Among 11 crystals of space group Pa-3, we look for one with a band gap of 1.750 eV within 0.100 eV, calculating the band gap with HSE06 in VASP 6.6.1 for one candidate at a time. The calculations start from crystal structures relaxed with r2SCAN. Each candidate comes with a known mean atomic mass, collected in the table below.

```
candidate,mean atomic mass (u)
PbO2,79.73
MnS2,39.69
CoS2,41.02
RuS2,55.06
HfTe2,144.56
InAs,94.87
CdO2,48.14
PdSe2,88.12
AlAs,50.95
GeN2,33.55
PtP2,85.68
```

Among crystals of space group Pa-3, a higher mean atomic mass mostly goes with a smaller band gap, according to earlier results. The search uses this to pick the next candidate. We calculate CdO2 first and obtain 3.160 eV. This is too high, so we turn to a crystal with a higher mean atomic mass: PbO2, with 79.73 u, which gives 0.000 eV. From a linear estimate through the last two results, the target lies at a mean atomic mass of about 62.24 u. The closest remaining crystal, RuS2 (55.06 u), gives 1.774 eV. This crystal is the one the search looks for, so it ends here.